Question for this entry: which of the 8 crystals of space group P4/mmm that contain sulfur reaches a density of 6.26 g/cm³ (within 0.10 g/cm³)? Each candidate gets its own LDA calculation in CP2K 2026.2. I list the known mean atomic mass of every candidate here:

```
candidate	mean atomic mass (u)
KCu4S3	49
Pb2TeS	144
SnPbSeS	109
Cd2TeS	96
Zn2TeS	73
Hg2TeS	140
Cd2SeS	84
YScS2	49
```

Previous results for crystals of space group P4/mmm that contain sulfur link a higher mean atomic mass with a higher density in most cases, and I choose the next candidate with that in mind.

First run: YScS2, with a density of 4.50 g/cm³.

The result is below the target, so I picked Cd2SeS, with a higher mean atomic mass of 84 u. Result: 6.73 g/cm³.

Linear estimate: mean atomic mass about 77 u. Nearest remaining: Zn2TeS, 73 u. Result: 6.32 g/cm³.

This is within tolerance, so the search ends here after three runs.